A chosen volume per atom for Ti5CN4 (Immm), reached by varying the strain along [001] under uniaxial stress

The aim is to find the strain along [001] under uniaxial stress at which Ti5CN4 (Immm) has a volume per atom of 9.66 Å³, to within 0.01 Å³. The runs use PBE in VASP 6.6.1. Calculations can be done at -2.4, -1.6, -0.8 and 0 % and at no other setting.

The search begins at 0 %, with a result of 9.70 Å³. So far the result is too high. We know that stretching a crystal usually gives it more volume. That points to -0.8 %, which gives 9.66 Å³. Close enough to the target of 9.66 Å³. The search ends after two runs.